Selection of a crystal from crystals of space group Pnma that contain silicon for a set maximum zone-centre phonon frequency without LO shift

The aim was to find which of 14 crystals of space group Pnma that contain silicon had a maximum zone-centre phonon frequency without LO shift of 357.1 cm⁻¹, within 3.0 cm⁻¹. The maximum zone-centre phonon frequency without LO shift was calculated with PBEsol in VASP for one candidate at a time. Values of the mean nearest-neighbour distance for each candidate were available from earlier calculations and are listed in the following table.

```
candidate  mean nearest-neighbour distance (Å)
HfNiSi                                   2.445
TiNiSi                                   2.375
LaSi                                     2.800
TaPdSi                                   2.484
ZrPdSi                                   2.560
HfWSi                                    2.570
HfFeSi                                   2.436
ZrSi                                     2.589
TiPtSi                                   2.463
HfPdSi                                   2.548
NbPtSi                                   2.476
HfPtSi                                   2.547
ZrPtSi                                   2.564
NiSi                                     2.264
```

Earlier work on crystals of space group Pnma that contain silicon had shown a general tendency for a larger mean nearest-neighbour distance to accompany a lower maximum zone-centre phonon frequency without LO shift, and the search followed this tendency. The first calculation, for NbPtSi, yielded 430.0 cm⁻¹. To lower the result, a candidate with a larger mean nearest-neighbour distance was selected, namely LaSi (2.800 Å). It gave 319.0 cm⁻¹. The value lay below the target, so the search moved to a smaller mean nearest-neighbour distance. For ZrSi, with 2.589 Å, the calculation gave 402.7 cm⁻¹. After three runs, the search was closed without a result. The rule that guided it, applied to the values already obtained, called for a mean nearest-neighbour distance between 2.589 Å and 2.800 Å. No candidate that remained untried fell within these bounds, and the nearest value found was 319.0 cm⁻¹, for LaSi.